### The biaxial strain in its plane at which SnSe2 (single layer) attains a given mean nearest-neighbour distance

To determine the biaxial strain in its plane at which SnSe2 (single layer) attains a mean nearest-neighbour distance of 2.7515 Å, within 0.0009 Å, a series of SevenNet-0 calculations was carried out in SevenNet 0.13.0. Calculations are available only at 0, +0.5, +1 and +2 %, so the search is confined to these settings.

The first calculation, at 0 %, gives 2.7430 Å.

It is known that stretching a crystal usually moves its atoms apart. As the result so far was too low, the search continued with +1 %, yielding 2.7520 Å. That result falls within the tolerance, which brought the search to an end.